Sequential r2SCAN+rVV10 calculations in the unnamed code are used to identify, among 8 gallium-doped crystals, a crystal with a maximum gap near the Fermi level of 1.83 eV within 0.08 eV. Previously calculated distances to the site's neighbours for all candidates are as follows.

| candidate | crystal structure | defect | mean distance to neighbours (Å) |
|---|---|---|---|
| La2MgGeO6 | R-3 | Ga-doped, cell of 70 atoms | 1.957 |
| CdTe | P3_121 | Ga-doped, cell of 24 atoms | 2.804 |
| ZnAg2GeTe4 | I-4 | Ga-doped, cell of 32 atoms | 2.618 |
| In2Ge2O7 | Fd-3m | Ga-doped, cell of 44 atoms | 1.956 |
| Cu2ZnSnS4 | Pmn2_1 | Ga-doped, cell of 32 atoms | 2.292 |
| BaSnO3 | cubic perovskite | Ga-doped, cell of 40 atoms | 2.030 |
| Pt2Bi2O7 | Fd-3m | Ga-doped, cell of 44 atoms | 2.009 |
| SrTiO3 | cubic perovskite | Ga-doped, cell of 40 atoms | 1.971 |

Candidates are ordered using a trend found earlier for gallium-doped crystals, in which a larger distance to the site's neighbours mostly goes with a smaller maximum gap near the Fermi level. For Ga-doped ZnAg2GeTe4, the first candidate, the calculated maximum gap near the Fermi level is 0.44 eV. The value falls short of the target. Ga-doped Cu2ZnSnS4, whose distance to the site's neighbours is smaller at 2.292 Å, is calculated next. It gives 0.73 eV. The result is too low. Next is a crystal with a smaller distance to the site's neighbours: Ga-doped BaSnO3, with 2.030 Å. It gives 1.82 eV. The crystal therefore matches the target of 1.83 eV within tolerance, after three runs.